For Zr3HfCN3 (Amm2), the strain along [001] under uniaxial stress is sought that yields a density of 8.64 g/cm³, with a tolerance of 0.01 g/cm³. Answers are obtained from PBE calculations carried out with the unnamed code. The set of settings at which runs were possible comprises -3.6, -2.4, -1.2 and 0 % and no others.

A first calculation is made at −2.4 %, giving 8.70 g/cm³. The value obtained so far is too high. Since stretching a crystal usually lowers its density, the next run used 0 %, which gave 8.56 g/cm³.

A linear estimate from the last two runs gives about −1.4 %. The nearest setting that can be used is −1.2 %, yielding 8.63 g/cm³. This falls within the tolerance, and the search is accordingly concluded.